Looking through crystals that contain molybdenum for a target value of density of states near the Fermi level

Target: a density of states near the Fermi level of 0.336 states/eV per atom, within 0.030 states/eV per atom, for one of 12 crystals that contain molybdenum. Calculations are done one at a time with LDA in the unnamed plane-wave code. For each candidate the table gives the mean atomic mass, which is known beforehand.

```
candidate,structure,mean atomic mass (u)
Zr2MoN3,Immm,53
MnMoN2,P6_3/mmc,45
ReMoSe2S2,P3m1,84
ReMoS4,P-6m2,68
MoC2,P6_222,40
WMo,CsCl type,140
AlFe2Mo,Heusler,59
WMo2,P-3m1,125
MnMo,CsCl type,75
AlCo2Mo,Heusler,60
Ba2TiMoO6,Fm-3m,51
VMoN2,P6_3/mmc,44
```

Choice of candidate uses a trend from earlier results: among crystals that contain molybdenum, those with a higher mean atomic mass mostly have a higher density of states near the Fermi level.

Run 1 is ReMoS4. Result: 0.519 states/eV per atom.

Since the value is too high, a crystal with a lower mean atomic mass is chosen next. This is Ba2TiMoO6, with 51 u, and it gives 0.309 states/eV per atom.

This is the crystal that was looked for, so the search stops here.